This section seeks, among 12 crystals that contain silicon, one whose formation energy is −2.932 eV/atom within 0.100 eV/atom. Each candidate is calculated in turn with PBEsol in VASP. Earlier calculations give the volume per atom of each candidate, as listed below.

| candidate | structure | volume per atom (Å³) |
|---|---|---|
| HfSi3O8 | C2/m | 8.900 |
| CsLaSi4 | C222_1 | 23.836 |
| Si5Ge3Sn2 | Cm | 23.251 |
| Cu2SiPbO6 | R3 | 10.322 |
| CoSi2 | CdI2 type | 11.938 |
| ZrHfSiSnS8 | Pmmm | 21.256 |
| Ca3SiS | Imma | 27.500 |
| La2MgSiO6 | P4/mmm | 10.913 |
| Hf2SiGeO8 | P-1 | 10.371 |
| YRe2SiC | Cmcm | 15.335 |
| ZrWSi4 | F222 | 14.694 |
| Ti4Al3Si | Cmmm | 15.230 |

Within crystals that contain silicon, earlier results show that the formation energy is mostly higher where the volume per atom is larger. This tendency guides the selection.

A first calculation for ZrHfSiSnS8 yields −0.871 eV/atom. To bring the value down, the next candidate is Cu2SiPbO6, whose volume per atom is smaller at 10.322 Å³. The result is −1.204 eV/atom. Too high a result points to a smaller volume per atom, and HfSi3O8, at 8.900 Å³, is calculated next, yielding −2.902 eV/atom. Here the tolerance is met, and this crystal is the one that was looked for.